Using MACE-MPA-0 in MACE 0.3.16, I searched for the shear strain between [001] and [010] at which Ti2SnPb3O9 (Cm) has a mean nearest-neighbour distance of 2.0324 Å, within 0.0006 Å. Settings other than 0, +1.5, +3 and +4.5 % could not be run, so only those values are covered.

First try: +4.5 %, which gives 2.0212 Å.

With the first run at the end of the range already too low, the search could only move one way. Running +3 % gave 2.0273 Å.

Linearly, the last two runs point to about +1.7 %. I used +1.5 %, the nearest setting, and got 2.0281 Å.

Right direction, not far enough. Going further to 0 % gives 2.0322 Å.

So 0 % does it, giving 2.0322 Å, within range of 2.0324 Å, after four runs.